The question is at which strain along [110] under uniaxial stress the density of AlRu (CsCl type) reaches 7.863 g/cm³, within 0.009 g/cm³. Calculations with PBEsol in CP2K 2026.2 answer it. Calculations are available only at -2.4, -1.2, 0, +1.2 and +2.4 %, so the answer must be chosen from these settings.

The first run, at 0 %, gives 7.958 g/cm³.

The value so far is too high. Since stretching a crystal usually lowers its density, the next run uses +1.2 %, which gives 7.912 g/cm³.

A straight line through the two latest results gives about +2.5 % for the target. The nearest available setting, +2.4 %, yields 7.865 g/cm³.

This meets the target of 7.863 g/cm³ within the tolerance, and no further runs are needed.

For reference, the runs described above are listed below in the order of execution.

| strain (%) | density (g/cm³) |
|---|---|
| 0 | 7.958 |
| 1.2 | 7.912 |
| 2.4 | 7.865 |